This section asks one question. What share of Te replaced by S gives Sc2GeTe4 (I-4m2) a density of 3.62 g/cm³, within 0.10 g/cm³? Runs with LDA in VASP 6.6.1 settle it. The available settings are 0, 25, 50, 75 and 100 %. No others can be used.

The first run, at 25 %, gives 5.34 g/cm³.

This lies above the target. To learn which way to go, a second run follows at 0 %. It yields 5.85 g/cm³.

The last step went the wrong way. Going to 50 % instead gives 4.96 g/cm³.

The last step went the right way but not far enough. So the next run is at 75 %, further on. It gives 4.29 g/cm³.

The last two runs suggest, on a straight line, about 100 %. So the next run is at 100 %, the nearest setting. It gives 3.55 g/cm³.

This is within the tolerance, and the search ends.